Goal for Al2AsP (R3m): find the thickness of a film with (11-20) faces that gives an ionisation energy of 5.74 eV, to within 0.02 eV. Runs are done in VASP at the LDA level. Relaxation of the structures was done separately, with PBEsol, before the runs listed here. Runs can be done only at 3.9, 7.9, 11.8 and 15.8 Å.

Starting at 15.8 Å, the calculation gives 5.65 eV. Too low on the first run, which already used an extreme setting. The remaining choices all lie on one side. Trying 11.8 Å: 5.67 eV. The step helped but fell short. Next is 7.9 Å, with 5.73 eV. Close enough to 5.74 eV. Stopped after three runs.